I want the pressure at which TiWN2 (R-3m) has a density of 11.33 g/cm³, to within 0.01 g/cm³. The runs are PBEsol calculations in SIESTA 5.4.2. The settings available to me are 0, 1.5, 3 and 6 GPa, and no others.

First run at 0 GPa: 11.13 g/cm³. Pressure raises the density. With the current value too low, that points me to 3 GPa, and the run there gives 11.23 g/cm³. A straight line through the last two runs reaches the target at about 6.0 GPa. The nearest available setting is 6 GPa, which gives 11.33 g/cm³. The result matches the target of 11.33 g/cm³ closely enough, so I end the search.